The aim here is to find, among 11 films with (100) faces, one with an ionisation energy of 5.057 eV to within 0.100 eV. Each candidate gets its own PBE calculation in SIESTA 5.4.2, one after the other. Before these calculations, we relaxed all structures with r2SCAN.

The table below collects the band gap of each candidate, taken from earlier calculations.

```json
[
  {"candidate": "Rb2SiI5Br(100)", "crystal structure": "I4mm", "film": "15.8 Å", "band gap (eV)": 0.421},
  {"candidate": "MgSb2O6(100)", "crystal structure": "P4_2/mnm", "film": "9.5 Å", "band gap (eV)": 1.730},
  {"candidate": "BaZrO3(100)", "crystal structure": "I4/mcm", "film": "11.9 Å", "band gap (eV)": 3.497},
  {"candidate": "CuSbS2(100)", "crystal structure": "Pnma", "film": "15.0 Å", "band gap (eV)": 0.253},
  {"candidate": "HfTiO4(100)", "crystal structure": "Pmma", "film": "5.8 Å", "band gap (eV)": 2.287},
  {"candidate": "ScIn2N3(100)", "crystal structure": "Cmc2_1", "film": "16.0 Å", "band gap (eV)": 1.257},
  {"candidate": "KHF2(100)", "crystal structure": "I4/mcm", "film": "13.7 Å", "band gap (eV)": 7.213},
  {"candidate": "In3AsP2(100)", "crystal structure": "Imm2", "film": "4.2 Å", "band gap (eV)": 1.833},
  {"candidate": "BaTeS2(100)", "crystal structure": "P-42_1m", "film": "7.2 Å", "band gap (eV)": 1.464},
  {"candidate": "Zn5TeSe2S2(100)", "crystal structure": "Imm2", "film": "6.0 Å", "band gap (eV)": 1.821},
  {"candidate": "ZnHg2TeS2(100)", "crystal structure": "Imm2", "film": "8.6 Å", "band gap (eV)": 1.494}
]
```

Among films with (100) faces, a larger band gap has mostly gone with a higher ionisation energy in earlier results, so that is our guide here.

1. Starting with BaZrO3(100), we get an ionisation energy of 5.621 eV.
2. The value is too high, so we went for HfTiO4(100), which has a smaller band gap of 2.287 eV. It gives 6.304 eV.
3. For HfTiO4(100) the result moved away from the target, which shows that the band gap alone does not settle it. The search continues. To bring the value down to the target, we chose a crystal with a smaller band gap, namely CuSbS2(100) at 0.253 eV. The result is 5.072 eV.

So this is the crystal we were looking for, and the search ends after three runs.